## Search over biaxial strain in the (10-10) plane for a target minimum direct gap of SiC (wurtzite)

At which biaxial strain in the (10-10) plane does the minimum direct gap of SiC (wurtzite) reach 3.82 eV, within 0.01 eV? Calculations with PBE in VASP 6.6.1 are used to find it. No settings other than 0, +1.5, +3 and +4.5 % can be run.

The search begins at +4.5 %, which gives 3.76 eV. The value from the first run, taken at a range limit, is under the target. The search continues on the one open side with +1.5 %, which gives 3.88 eV. A straight line through the last two runs reaches the target at about +3.0 %. The nearest available setting is +3 %, which gives 3.82 eV. That meets the target of 3.82 eV. Search complete.